At which strain along [001] under uniaxial stress does the band gap of MgSiSnO5 (Amm2) reach 2.968 eV, within 0.010 eV? Calculations with r2SCAN in VASP answer this. The possible settings are 0, +0.8, +1.6 and +2.4 %, and no others.

Starting at +2.4 %, we obtain 2.804 eV.
With the first run at an extreme setting and its value too low, the search can only continue to one side. +0.8 % gives 2.973 eV.
This lies close enough to the target of 2.968 eV, and the search is complete after two runs.